We searched 10 crystals with the zinc-blende structure for one with a band gap of 1.38 eV, to within 0.10 eV. Candidates were calculated one after the other with revPBE in Quantum ESPRESSO.

The table below gives the volume per atom for each candidate, as obtained in earlier calculations.

| candidate | volume per atom (Å³) |
|---|---|
| SiSn | 28.32 |
| BeS | 14.80 |
| SnC | 16.62 |
| SiC | 10.53 |
| CoSi | 16.65 |
| WC | 13.06 |
| BN | 5.98 |
| InAs | 30.28 |
| ZnO | 12.59 |
| GeC | 12.40 |

Among crystals with the zinc-blende structure, a larger volume per atom mostly goes with a smaller band gap, according to earlier results. This guides which candidate to try next. Starting with CoSi, we obtain a band gap of 0.00 eV. This is below the target, so we turned to SiC, whose volume per atom of 10.53 Å³ is smaller. Its result is 1.43 eV. With this result, the crystal is identified after two runs.